Reaching a target volume per atom in AgAsO2 (C2) by adjusting the strain along [001] under uniaxial stress

We seek the strain along [001] under uniaxial stress at which AgAsO2 (C2) has a volume per atom of 16.32 Å³, to within 0.01 Å³. The answer comes from PBEsol calculations run in VASP. Calculations are available only at 0, +0.5, +1 and +1.5 %.

The first setting tried is +0.5 %. It gives 16.25 Å³.
The value so far is too low. It is known that stretching a crystal usually gives it more volume. The next run therefore uses +1 %, which gives 16.28 Å³.
A straight line through the last two runs reaches the target at about +1.67 %. The nearest available setting is +1.5 %, which gives 16.31 Å³.
This meets the target of 16.32 Å³ within the tolerance. Three runs were needed in total.